The minimum optical phonon frequency is to be 66.2 cm⁻¹, within 4.0 cm⁻¹, for one of 12 crystals of space group R3m. Candidates are calculated singly with SevenNet-0+D3(BJ), using SevenNet.

The mean atomic mass, already known for each candidate, is listed below.

```
candidate   mean atomic mass (u)
ZnAlAsSe                      62
Mg2Zn2CdO5                    37
Al5As4P                       47
ZnGeN2                        42
Ga4TeSeS2                     69
BiSbTe2Se                    133
MoO2                          43
In5As4P                       90
Ga5As4P                       68
BiSbTe2S                     124
GaIn4P5                       68
InSe                          97
```

For crystals of space group R3m, earlier results show the minimum optical phonon frequency is mostly lower where the mean atomic mass is higher. That points the way. The first candidate is GaIn4P5. Its minimum optical phonon frequency comes out at 39.2 cm⁻¹. The result is too low, so a crystal with a lower mean atomic mass comes next: ZnAlAsSe, with a mean atomic mass of 62 u. It gives 66.8 cm⁻¹. This is the crystal we were looking for, so the search ends here.